The task is to find, among 10 films with (010) faces that contain oxygen, a crystal whose electron affinity is 1.904 eV within 0.100 eV. I run HSE06@PBE in GPAW for one candidate after another. Before these calculations, I relaxed the crystal structures with a different method, r2SCAN.

Before starting, I list the band gap of the candidates, which earlier calculations have already provided.

```
candidate       crystal structure    film  band gap (eV)
ZnWO4(010)                   P2/c  11.4 Å           4.93
Ag2SO4(010)                  Fddd   5.7 Å           3.14
Ta2O5(010)                   Pmmn  19.5 Å           2.91
ZrSiGe2O8(010)               Cmmm   9.6 Å           3.84
ZrHfO4(010)                    Pc  10.1 Å           5.26
KClO3(010)                 P2_1/m   8.4 Å           6.74
Al4CO4(010)                Cmc2_1   8.6 Å           2.18
LaTaO4(010)                  P2/c  11.3 Å           5.99
ZrO2(010)                  P2_1/c   5.2 Å           3.67
HfGeO4(010)                  Cmmm  13.3 Å           3.22
```

In earlier results for films with (010) faces that contain oxygen, the band gap and the electron affinity mostly move in opposite directions: a larger band gap usually means a smaller electron affinity. I let this guide the search.

1. Starting with Al4CO4(010), I find 4.609 eV.
2. Too high. The next candidate should have a larger band gap, so I pick ZnWO4(010) (4.93 eV), which gives 3.573 eV.
3. I need a lower value, so I go to a crystal with a larger band gap. For KClO3(010), with 6.74 eV, I get 0.969 eV.
4. The last two results, joined by a straight line, point to a band gap of about 6.09 eV. I pick LaTaO4(010), the nearest remaining candidate with 5.99 eV, which gives 1.894 eV.

That fits 1.904 eV within the tolerance, and the search ends after four runs.